Among 10 crystals of three elements, the target is a band gap of 3.739 eV to within 0.100 eV. Calculations use PBE in SIESTA 5.4.2 and treat one candidate at a time.

Known values of mean atomic mass for all candidates:

```
candidate  structure  mean atomic mass (u)
Na2ZnGe         Cmcm                 46.00
Co2SiGe       Pmc2_1                 54.65
Sc3GaO6           R3                 30.06
PdRuSi4       P4/mmm                 53.30
Pb2TeSe         P3m1                155.24
Ca2Sc2O5        Ima2                 27.78
MgZn5O6         P3m1                 37.27
Ni3PdSi2       P-3m1                 56.44
Hf5Nb2N7        C2/m                 84.02
ZnBeS2          P3m1                 34.63
```

The search draws on a trend seen earlier for crystals of three elements: a higher mean atomic mass mostly comes with a smaller band gap. The first candidate is PdRuSi4, with a band gap of 0.000 eV. That is too low, so a crystal with a lower mean atomic mass comes next: Ca2Sc2O5, with a mean atomic mass of 27.78 u. It gives 3.686 eV. This value matches the target of 3.739 eV within the tolerance, so the search ends with this crystal.